Using PBEsol in VASP, we searched for the strain along [110] under uniaxial stress giving a density of 16.62 g/cm³ for Ta3W3N4 (P4mm), to within 0.01 g/cm³. The search was limited to the settings for which runs were possible, namely -1, -0.5, 0, +0.5 and +1 %.

We started at -0.5 %, which gave 16.66 g/cm³.

0 % came next and gave 16.61 g/cm³. It was chosen because the value had been too high and stretching a crystal usually lowers its density. The value was within the tolerance, which ended the search.